To find the thickness of a film with (11-20) faces for which the work function of ZrTaC2 (R-3m) equals 3.561 eV within 0.002 eV, we run a series of LDA calculations in SIESTA. The structures used here come from a prior relaxation with PBEsol. Runs can be carried out at 4.8, 6.4, 8 and 9.6 Å but not in between or beyond these settings.

At 9.6 Å, the starting point, the result is 3.557 eV. Next came 6.4 Å, which gave 3.626 eV. It was chosen because the first run, made at the outermost setting, had produced a value that was too low, leaving only the settings on one side. The runs at 6.4 Å and 9.6 Å fall on either side of the target. A run at 8 Å, between the two, gives 3.562 eV. The result falls within the tolerance, which completes the search in three runs.